Finding the biaxial strain in the (001) plane at which Si (diamond) reaches a given band gap

At which biaxial strain in the (001) plane would the band gap of Si (diamond) come to 0.491 eV, within 0.010 eV? This was determined by r2SCAN calculations in GPAW 26.7.0. Runs were possible only at the following settings: -2.4, -1.6, -0.8 and 0 %.

The first run, at 0 %, gave 0.786 eV.

A value that was too high came from the first run, which had used the setting at the end of the range. The search therefore continued with -0.8 % on the only side left, and this run gave 0.690 eV.

A straight line through the last two runs reached the target at about -2.46 %. The nearest setting available was -2.4 %, which gave 0.491 eV.

The tolerance was met at this point, and the search ended.

For reference, the runs described above are listed below in the order in which they were made.

```json
[
  {"strain (%)": 0, "band gap (eV)": 0.786},
  {"strain (%)": -0.8, "band gap (eV)": 0.690},
  {"strain (%)": -2.4, "band gap (eV)": 0.491}
]
```